The search covers 12 films that contain germanium. Goal: a work function of 4.3 eV, within 0.1 eV. Each candidate is run separately with PBE in CP2K.

Below, the mean nearest-neighbour distance of each candidate, taken from earlier calculations.

\begin{tabular}{lrrr}
\hline
candidate & crystal structure & film & mean nearest-neighbour distance (Å) \\
\hline
PdIrGe(100) & P4/nmm & 5.8 Å & 2.496 \\
Pt2SiGe(010) & P2\_1/m & 5.5 Å & 2.437 \\
TiGe2(001) & Fddd & 11.0 Å & 2.641 \\
YGe(010) & Cmcm & 10.8 Å & 2.875 \\
InGe2(0001) & – & 8 Å, Ge at the surface & 3.076 \\
Lu2Hf3Ge10(001) & – & 9 Å, Lu at the surface & 2.705 \\
NiRuGe2(100) & Pmn2\_1 & 6.3 Å & 2.392 \\
NiPtGe2(100) & Pmn2\_1 & 3.7 Å & 2.501 \\
PtGe2(100) & Pnnm & 5.8 Å & 2.468 \\
GeO2(001) & I4\_1/amd & 13.7 Å & 1.908 \\
Ni4Si3Ge(001) & – & 11 Å, Ge at the surface & 2.295 \\
WGe2(110) & I4/mmm & 9.5 Å & 2.592 \\
\hline
\end{tabular}

In earlier results on films that contain germanium, mean nearest-neighbour distances and work functions mostly move in opposite directions: a larger mean nearest-neighbour distance, a smaller work function. That guides the choice.

The first candidate is Ni4Si3Ge(001). Its work function comes out as 4.6 eV. Too high. A crystal with a larger mean nearest-neighbour distance comes next: NiRuGe2(100), at 2.392 Å. It gives 4.5 eV. Linear estimate from the last two results: a mean nearest-neighbour distance near 2.586 Å. Of the remaining candidates, WGe2(110), at 2.592 Å, comes nearest. Result: 4.5 eV. The last result is above the target, so the search moves to a larger mean nearest-neighbour distance. Lu2Hf3Ge10(001), with 2.705 Å, gives 3.5 eV. Joining the last two results by a straight line points to a mean nearest-neighbour distance of roughly 2.615 Å. TiGe2(001) lies nearest with 2.641 Å and yields 4.3 eV. At 4.3 eV, TiGe2(001) is close enough to 4.3 eV. This took five runs in all.